The aim is to find the strain along [010] under uniaxial stress at which Ti2PdPtSi4 (Pm) has a uniaxial stress of -1.22 GPa (within 0.10 GPa), using PBE calculations carried out with Quantum ESPRESSO. Runs are restricted to -2, -1, +1 and +2 %.

The search begins at +2 %, where the result is 1.66 GPa.

The value obtained so far is too high. Since more stretching needs more tensile stress, the next run uses -1 %, which gives -0.70 GPa.

Next, -2 % is chosen as the available setting nearest to -1.7 %, where a straight line through the last two results meets the target. It gives -1.19 GPa.

Since this is within the tolerance, no further runs are needed, and the search is complete after three runs.